Here is a search problem. For ZrO2 (P4_2/nmc), at which biaxial strain in the (001) plane does the density come to 5.570 g/cm³ within 0.010 g/cm³? The runs use rVV10 in Quantum ESPRESSO 7.5. The available settings are limited to 0, +1, +2 and +3 %.

At +2 %, the first calculation gives 5.667 g/cm³. The value so far is too high. Since stretching a crystal usually lowers its density, the next setting should be +3 %. It gives 5.576 g/cm³. This is within the tolerance, so the search ends here.